# Finding the strain along [100] under uniaxial stress at which ZrSnPb2O6 (Pmm2) has a given density

Find the strain along [100] under uniaxial stress for which the density of ZrSnPb2O6 (Pmm2) equals 8.34 g/cm³, within 0.01 g/cm³. The calculations use r2SCAN and run in VASP. Calculations are available only at -1.5, -0.75, 0, +0.75 and +1.5 %.

Start with 0 %. The calculation returns 8.40 g/cm³. We have a value that is too high. It is known that stretching a crystal usually lowers its density. This points to +0.75 % as the next setting. That run gives 8.37 g/cm³.

Fit a straight line to the last two points. The target falls at about +1.50 %. So the next run is at +1.5 %. It gives 8.34 g/cm³. That is within the tolerance, and no further run is needed.